At which pressure does the density of Al2GaInN4 (P-6m2) come to 5.44 g/cm³, within 0.01 g/cm³? I answered this with calculations using r2SCAN in VASP. Only 0, 2, 4, 6 and 8 GPa can be used as settings.

At 4 GPa, the first calculation yields 5.39 g/cm³.

I found the value to be too low. As pressure raises the density, the next setting to try was 6 GPa, and it gave 5.44 g/cm³.

The value is within the tolerance, so the search was complete after two runs.